# Steering the mean nearest-neighbour distance of Ni (fcc) with the thickness of a film with (111) faces

Which thickness of a film with (111) faces puts the mean nearest-neighbour distance of Ni (fcc) at 2.471 Å, allowing 0.001 Å either way? Runs with PW91 in VASP provide the answer. The calculations could be run only at 4, 6, 8 and 10 Å.

At 6 Å, the first calculation yields 2.464 Å. The result lies below the target. A second run, at 10 Å, is needed to find the direction. It yields 2.471 Å. This meets the target closely enough, and the search ends.